Screening crystals that contain sulfur by volume per atom

From 13 crystals that contain sulfur, find one with a volume per atom of 22.206 Å³, to within 0.300 Å³. Candidates are calculated singly with PET-OMAD-S in UPET.

Already available for every candidate is its mean atomic mass:

| candidate | structure | mean atomic mass (u) |
|---|---|---|
| Hg3Te2S | P3m1 | 148.17 |
| WSnS4 | Imma | 71.80 |
| Mg2Al3InS8 | R-3m | 35.78 |
| OsSbS | P2_1/c | 114.68 |
| SnPb2S3 | P-3m1 | 104.88 |
| Zn3CdSeS3 | Cm | 60.46 |
| Cd2Pb2TeSe2S | Pm | 119.60 |
| Ge3SnSe2S6 | R-3m | 57.24 |
| Sn2SeS | R-3m | 87.11 |
| Zn4TeSe2S | P3m1 | 72.39 |
| Mg3SeS2 | Cmcm | 36.00 |
| GeSnSeS | Amm2 | 75.59 |
| Hg8SeS7 | P3m1 | 119.26 |

To choose the next candidate, use the trend seen earlier for crystals that contain sulfur: those with a higher mean atomic mass mostly have a larger volume per atom. For GeSnSeS, the first candidate, the calculation gives 22.968 Å³. Too high. Next is WSnS4, chosen for its lower mean atomic mass of 71.80 u, and it gives 22.158 Å³. Here the crystal meets the target of 22.206 Å³, and no further candidates need checking.